**Locating the biaxial strain in the (0001) plane at which TaNbCN (P-6m2) attains a required in-plane stress**

Using Quantum ESPRESSO 7.5 with PBEsol, we determined which biaxial strain in the (0001) plane brings the in-plane stress of TaNbCN (P-6m2) to -7.041 GPa, allowing a deviation of 1.000 GPa. Runs are available at -2, -1, +1 and +2 % and at no other settings.

The first run, at -2 %, gives -15.917 GPa. Because more stretching needs more tensile stress, a result that is too low points towards +1 %. The calculation at that setting gives 7.066 GPa. From the last two runs, a linear estimate puts the target at approximately -0.8 %. At -1 %, the closest available setting, the value is -7.651 GPa. This meets the target within the tolerance, and the search is therefore complete.

For completeness, the calculations are collected in the following table in chronological order.

```
strain (%)  in-plane stress (GPa)
-2                        -15.917
1                           7.066
-1                         -7.651
```